Which of 16 crystals of space group P31m has a band gap of 4.9 eV, within 0.1 eV? We calculate the band gap for one candidate at a time, with PBE in VASP.

Here is the formation energy of each candidate, as known from earlier calculations.

```
candidate     formation energy (eV/atom)
ZnBe5O6                            -2.50
AlIn5P3N3                           0.00
Al5GaSb6                           -0.16
Li4CS6O                            -0.45
Al5InSb6                           -0.15
Al3Ga2BN6                          -0.97
Al5InP6                            -0.56
B6Sb2PN3                            0.51
GeSn6C5                             0.74
Zr3Hf2NbC3N3                       -1.17
Al5InN6                            -1.14
Al5InAs6                           -0.44
Ni2Cu3PtIr3                         0.04
Zn5BeO6                            -1.63
Rb3As5O9                           -1.45
AlIn5N6                            -0.14
```

For crystals of space group P31m, earlier results link the two properties: when the formation energy is higher, the band gap is mostly smaller. We choose candidates with this in mind.

The first candidate is Ni2Cu3PtIr3. Its band gap comes out as 0.0 eV. The value falls short. We choose ZnBe5O6, whose formation energy of -2.50 eV/atom is lower. The calculation yields 4.9 eV. This is the crystal we are looking for, so the search ends.